Sc3GaInN5 (I4mm): the strain along [001] under uniaxial stress is sought at which the mean nearest-neighbour distance equals 2.199 Å within 0.001 Å. Runs use PBE in SIESTA 5.4.2. The available settings are limited to -1, -0.5, 0, +0.5 and +1 %.

The first run, at 0 %, gives 2.193 Å. The result so far is too low, and stretching a crystal usually moves its atoms apart. This points to +1 %, which gives 2.206 Å.

From a straight line through the two latest results, the target is expected near +0.46 %. At +0.5 %, the nearest setting available, the result is 2.199 Å. This is within tolerance. The search ends.